The goal is a mean nearest-neighbour distance of 1.9836 Å for BP (zinc blende), within 0.0004 Å. We vary the strain along [001] under uniaxial stress and calculate each setting with GFN1-xTB in tblite 0.8.0. We pick the answer from 0, +0.8, +1.6 and +2.4 %, because those are the only settings we can run.

We start at +1.6 % and get 1.9869 Å.

So far the result is too high. We know that stretching a crystal usually moves its atoms apart, so the next run uses +0.8 % and gives 1.9837 Å.

With this result inside the tolerance, the search is complete.